Finding the biaxial strain in its plane that gives Ge2TeSe (single layer) a chosen band gap

We want the biaxial strain in its plane at which Ge2TeSe (single layer) has a band gap of 0.51 eV. A deviation of up to 0.02 eV is acceptable. The calculations use LDA in GPAW 26.7.0. Only the settings 0, +1.5, +3 and +6 % are open to us.

We begin at 0 %. The result is 0.38 eV. The search starts at the edge of the range of settings. That first value is already too low. So every remaining candidate lies on one side. Next comes +1.5 %. The result is 0.51 eV. The target was 0.51 eV. This result lies within the tolerance, so we stop after two runs.